Locating a chosen maximum zone-centre phonon frequency without LO shift within crystals of four elements

This section describes how I searched 12 crystals of four elements for a maximum zone-centre phonon frequency without LO shift of 318.0 cm⁻¹ (within 20.0 cm⁻¹), computing the maximum zone-centre phonon frequency without LO shift for each candidate in turn with PET-OMat-S+D3(BJ) in UPET 0.3.1. Earlier calculations provide the volume per atom for each candidate, as listed in the following table.

| candidate | structure | volume per atom (Å³) |
|---|---|---|
| Bi5SbTe7Se2 | P3m1 | 32.2 |
| PtSnSe2S2 | C2/m | 22.3 |
| SnSb2Te2Se2 | R3m | 29.0 |
| AlGa2In2P5 | R3m | 22.3 |
| ZrSiGeN4 | Cm | 11.0 |
| Ga4Sb2AsP | I-42m | 25.1 |
| Al2InAsP2 | Imm2 | 22.6 |
| Al3B2SbAs4 | Cm | 20.0 |
| ZnAlCuSe3 | Cm | 21.8 |
| AlGaSbP | Pmm2 | 24.3 |
| Ga2CdSiAs4 | I-42m | 23.4 |
| MgHgBr2Cl2 | Cm | 26.4 |

To choose among the candidates, I relied on earlier results for crystals of four elements: in these, the maximum zone-centre phonon frequency without LO shift is mostly lower where the volume per atom is larger.

The first candidate is Al2InAsP2, whose maximum zone-centre phonon frequency without LO shift comes out as 438.2 cm⁻¹. To bring the result down, I turned to Ga4Sb2AsP, which has a larger volume per atom of 25.1 Å³. Its result is 323.6 cm⁻¹. With this result, the crystal meets the target value 318.0 cm⁻¹, and no further candidates were needed.